Which of 9 crystals of three elements has a formation energy of -0.41 eV/atom, to within 0.10 eV/atom? We calculate the formation energy for one candidate at a time, using PBE in ABINIT 10.8.3. The table below lists the mean atomic mass of each candidate, which is already known.

```
candidate          mean atomic mass (u)
HfVC (P3m1)                        80.5
Y3Cu2Au (P-3m1)                    98.5
Mg3ZnO4 (P4/mmm)                   25.3
Cs3HBr2 (P-6m2)                    93.3
LiHS (Ama2)                        13.3
CuAg2Sn (Heusler)                  99.5
MgZnF4 (P-42_1m)                   27.6
LiNbO3 (P4/mbm)                    29.6
CdNi3N (Pm-3m)                     60.5
```

Earlier results for crystals of three elements show that those with a higher mean atomic mass mostly have a higher formation energy. We use this to guide our choice.

First, MgZnF4: the calculation gives -2.90 eV/atom. We are below the target, so we go to CuAg2Sn, whose mean atomic mass is higher at 99.5 u. This gives 0.11 eV/atom. A linear estimate from the last two results suggests a mean atomic mass of about 87.1 u. Among those left, Cs3HBr2 is nearest at 93.3 u. Its result is -1.26 eV/atom. Fitting a straight line to the last two results, we expect the target near a mean atomic mass of 97.1 u. We try Y3Cu2Au, the nearest remaining candidate at 98.5 u, and get -0.46 eV/atom. This is within the tolerance, so this crystal is the one we were looking for.